We searched 13 crystals of space group P4/mmm for a heat capacity at 300 K of 24.3 J/(K·mol of atoms) within 0.2 J/(K·mol of atoms), running PBEsol in Quantum ESPRESSO on one candidate at a time. The mean nearest-neighbour distance of each candidate was known from earlier calculations:

```
candidate	mean nearest-neighbour distance (Å)
RbKCl2	3.20
ZrHf3N4	2.24
La2SbP	3.11
CaPbS2	2.89
ScZrRu2	2.77
ScZrN2	2.25
SrCa	4.02
ZrHfGe2	2.69
Mg4SiPb	2.81
Sc2AsP	2.67
Sr2TeSe	3.21
SrCa2SbN	2.64
TiRu2Si	2.57
```

Earlier results for crystals of space group P4/mmm showed that those with a larger mean nearest-neighbour distance mostly had a higher heat capacity at 300 K, and this guided the choice.

We started with ScZrN2, which gave 19.4 J/(K·mol of atoms).

Since the result was too low, we chose Sr2TeSe, with a larger mean nearest-neighbour distance of 3.21 Å. It gave 24.9 J/(K·mol of atoms).

A linear estimate from the last two results gave a mean nearest-neighbour distance of about 3.11 Å. The closest remaining candidate was La2SbP (3.11 Å), which gave 24.5 J/(K·mol of atoms).

With this result the crystal was identified, and the search was complete.